### Searching among crystals that contain ruthenium for a target formation energy

Which of 11 crystals that contain ruthenium has a formation energy of -0.4037 eV/atom, within 0.1000 eV/atom? The formation energy is calculated for one candidate at a time with PBE in VASP 6.6.1. Earlier calculations provide the mean nearest-neighbour distance for every candidate. These values are collected below.

| candidate | mean nearest-neighbour distance (Å) |
|---|---|
| Fe2Ni3Pd2Ru (Pmm2) | 2.53 |
| Ca2NbRuO6 (I4/m) | 2.09 |
| HfPtRuSi2 (I-4m2) | 2.48 |
| Ru4GeSn3 (R3) | 2.59 |
| Al4NiRu (R-3m) | 2.49 |
| BaCaRuO4 (I4mm) | 2.15 |
| RhRu (P2/m) | 2.68 |
| CoPdRuSi6 (I4mm) | 2.38 |
| RuMoSiGe (Pmm2) | 2.58 |
| Hg3Ru9B2C (P-3m1) | 2.23 |
| Sr2NbRuO6 (I4/m) | 2.13 |

Among crystals that contain ruthenium, a larger mean nearest-neighbour distance has mostly gone together with a higher formation energy in earlier results, and the choice of candidates is guided by this.

1. The first candidate is Sr2NbRuO6, with a formation energy of -2.4523 eV/atom.
2. The result lies below the target. Moving to a larger mean nearest-neighbour distance, we calculate Fe2Ni3Pd2Ru (mean nearest-neighbour distance 2.53 Å) and find 0.0549 eV/atom.
3. From the last two results, a linear estimate suggests a mean nearest-neighbour distance of about 2.46 Å. We therefore calculate HfPtRuSi2, whose mean nearest-neighbour distance of 2.48 Å is the closest left, and obtain -0.7779 eV/atom.
4. The last two results define a straight line that reaches the target at a mean nearest-neighbour distance of about 2.50 Å. The nearest candidate still available is Al4NiRu, with 2.49 Å, and its result is -0.3771 eV/atom.

This crystal is therefore the one that was sought, and the search ends after four runs.